Using MACE with MACE-MPA-0+D3(BJ), we search for the share of Te replaced by S at which the volume per atom of Bi5SbTe9 (Cm) equals 29.5 Å³ to within 0.4 Å³. Calculations can be run only at the settings 0, 11.1, 55.6, 77.8 and 100 %.

The first run, at 100 %, gives 25.5 Å³.

Since the first run sat at an extreme setting and gave too low a value, only one direction is left to search. The next run used 55.6 %. It gave 29.3 Å³. Since this falls within the tolerance, the search ends after two runs.